At what biaxial strain in the (0001) plane does the mean nearest-neighbour distance of K4ZnP2 (R-3m) reach 2.8238 Å, within 0.0010 Å? To be settled by PBEsol calculations in the unnamed code. Calculations are limited to the settings 0, +1.5, +3 and +4.5 %.

Began at 0 % and got 2.8088 Å.

The result is too low, and stretching a crystal usually moves its atoms apart. Moved to +1.5 % accordingly, which gives 2.8162 Å.

Drawing a straight line through the last two points puts the target near +3.0 %. The closest setting on offer is +3 %. Result: 2.8239 Å.

Inside the tolerance, so search finished. Total: three runs.